The density of states near the Fermi level of 10 crystals that contain ruthenium is calculated one candidate after another with r2SCAN in GPAW 26.7.0, until one is within 0.020 states/eV per atom of 0.688 states/eV per atom. Values of the mean nearest-neighbour distance from earlier calculations are available for the candidates and are summarised below.

| candidate | structure | mean nearest-neighbour distance (Å) |
|---|---|---|
| RuAs | Pnma | 2.450 |
| BaRu2 | P6/mmm | 2.763 |
| NiRuGe2 | P4/mmm | 2.557 |
| RuSi2 | fluorite | 2.446 |
| PtRu3 | Pmm2 | 2.666 |
| TiTaCuRu | P4mm | 2.647 |
| NbAlNiRu | P4mm | 2.577 |
| ScCd2Ru | Heusler | 2.869 |
| LiCrRu2 | Heusler | 2.512 |
| Ta2Ru3MoSi3 | Amm2 | 2.496 |

The choice was guided by earlier results for crystals that contain ruthenium, in which a larger mean nearest-neighbour distance mostly comes with a higher density of states near the Fermi level.

For the first candidate, PtRu3, the result is 1.051 states/eV per atom. The value exceeds the target. Next is RuSi2, whose mean nearest-neighbour distance is smaller, at 2.446 Å. The result is 0.701 states/eV per atom. The target is met by RuSi2, with a value of 0.701 states/eV per atom.